**The volume per atom of YScAlN3 (Cm) as a function of strain along [010] under uniaxial stress**

The aim was to find the strain along [010] under uniaxial stress at which the volume per atom of YScAlN3 (Cm) came to 11.40 Å³, within 0.01 Å³. The runs used PBEsol in Quantum ESPRESSO. Only a fixed set of settings was available for the simulations: 0, +1, +2 and +3 %.

A first calculation at 0 % yielded 11.28 Å³. The value so far was too low. Since stretching a crystal usually gives it more volume, the next run used +2 %, which gave 11.39 Å³. The value was within the tolerance of the target, which ended the search after two runs.